Which of these 11 films that contain gallium has an electron affinity of 3.67 eV, within 0.04 eV? We calculate the electron affinity with PBE in Quantum ESPRESSO, one candidate at a time. Before starting, it helps to look at what is already known. The band gap of each candidate has been calculated before and is given below.

| candidate | crystal structure | film | band gap (eV) |
|---|---|---|---|
| Ga3Sb2As(11-20) | P3m1 | 6.4 Å | 0.233 |
| Ga3SbP2(110) | – | 12 Å, Sb at the surface | 0.260 |
| Ga5As4P(11-20) | R3m | 6.0 Å | 0.384 |
| Ga3In2P5(010) | Cm | 6.0 Å | 0.594 |
| Sc2GaN3(010) | Immm | 9.0 Å | 0.994 |
| GaN(110) | zinc blende | 9.7 Å | 1.478 |
| Ga3AsP2(11-20) | P3m1 | 3.9 Å | 1.817 |
| GaInAsP(010) | Pmc2_1 | 14.3 Å | 0.721 |
| Ga5SbP4(100) | Imm2 | 4.0 Å | 1.717 |
| Ga2AsN(11-20) | P3m1 | 7.3 Å | 0.557 |
| GaAs(110) | zinc blende | 16.3 Å | 0.717 |

Among films that contain gallium, a larger band gap has mostly gone with a smaller electron affinity in earlier results. This tells us where to look first. We start with Ga3In2P5(010). Its electron affinity is 4.72 eV. That is too high, so we turn to a crystal with a larger band gap: Ga3AsP2(11-20), with 1.817 eV. It gives 3.65 eV. This crystal meets the target of 3.67 eV within the tolerance, so it is the one we were looking for. The search took two runs.